Calculations with PBEsol in SIESTA are used to find the biaxial strain in the (10-10) plane at which Ni3Mo2P (P6_3/mmc) has a density of 9.585 g/cm³, within 0.010 g/cm³. Calculations can be carried out at -2.25, -1.5, -0.75 and 0 % and at no other settings.

The first run, at 0 %, gives 9.423 g/cm³. The value obtained so far is too low. Since stretching a crystal usually lowers its density, −0.75 % was run next, and 9.503 g/cm³ was obtained. A straight-line estimate through the last two points gives about −1.52 %. The nearest available setting is −1.5 %, and it yields 9.586 g/cm³. The search is concluded after three runs. The setting −1.5 % gives 9.586 g/cm³, which meets the target of 9.585 g/cm³.